Which of 17 crystals of space group C2/m has a formation energy of -1.905 eV/atom, within 0.100 eV/atom? To find out, we calculate the formation energy with MACE-MPA-0 in MACE, one candidate at a time. Earlier calculations already give the mean nearest-neighbour distance of each candidate, as listed in the following table.

| candidate | mean nearest-neighbour distance (Å) |
|---|---|
| ZrTa3C4 | 2.2347 |
| Ba2TaBiO6 | 2.1977 |
| Ti5CN4 | 2.1085 |
| LaTaSn2O6 | 2.1015 |
| HfTi3O8 | 1.9749 |
| SnPbO3 | 2.1610 |
| Y2AlCu3O6 | 1.9276 |
| TiRu3O8 | 1.9744 |
| Hf5Ti3N8 | 2.2083 |
| ZrTa5N6 | 2.1503 |
| Cs4NbBiBr4Cl8 | 2.8227 |
| Ni3Ag2Sn2 | 2.5930 |
| W3Si4Ge2 | 2.6160 |
| Nb2O5 | 1.8823 |
| NbW6 | 2.7454 |
| Ga2In2GeO8 | 1.9022 |
| VW2Ge6 | 2.6823 |

A useful guide here comes from earlier results for crystals of space group C2/m. In these, a larger mean nearest-neighbour distance is mostly found together with a higher formation energy, and we chose candidates accordingly.

The first candidate is ZrTa5N6, and its formation energy comes out as -1.080 eV/atom. This is too high, so we next take a crystal with a smaller mean nearest-neighbour distance: Ga2In2GeO8, whose mean nearest-neighbour distance is 1.9022 Å. It gives -1.848 eV/atom. This is the crystal we were looking for, so the search ends here after two runs.